Control of volume per atom in W3MoO12 (I4mm) by strain along [001] under uniaxial stress

Using r2SCAN in VASP, runs at several settings of the strain along [001] under uniaxial stress are made until the volume per atom of W3MoO12 (I4mm) lies within 0.01 Å³ of 13.96 Å³. The available settings are limited to -0.8, 0, +0.8 and +1.6 %.

A first calculation at 0 % gives 14.04 Å³. The value so far is too high. Since stretching a crystal usually gives it more volume, the next setting is -0.8 %, which gives 13.96 Å³. With this result inside the tolerance, the search is complete after two runs.